This part looks for a crystal among 9 crystals with the cubic perovskite structure whose density is 3.6 g/cm³, with a tolerance of 0.1 g/cm³. Candidates are calculated one after the other with AFQMC, using the unnamed code.

The table below lists the known mean atomic mass for each of the candidates.

| candidate | mean atomic mass (u) |
|---|---|
| RbZnF3 | 41.57 |
| SrGeO3 | 41.65 |
| CaSiO3 | 23.23 |
| SiPbO3 | 56.66 |
| KZnF3 | 32.29 |
| CaGeO3 | 32.14 |
| MgTiO3 | 24.03 |
| SrTiO3 | 36.70 |
| SrSiO3 | 32.74 |

The choice of candidates was guided by a trend seen in earlier results for crystals with the cubic perovskite structure: those with a higher mean atomic mass mostly have a higher density.

1. SrGeO3 is calculated first, with a result of 6.3 g/cm³.
2. The result lies above the target, so MgTiO3 is tried next, as its mean atomic mass is lower (24.03 u). It gives 3.6 g/cm³.

This result is close enough to the target of 3.6 g/cm³, so the search ends with this crystal after two runs.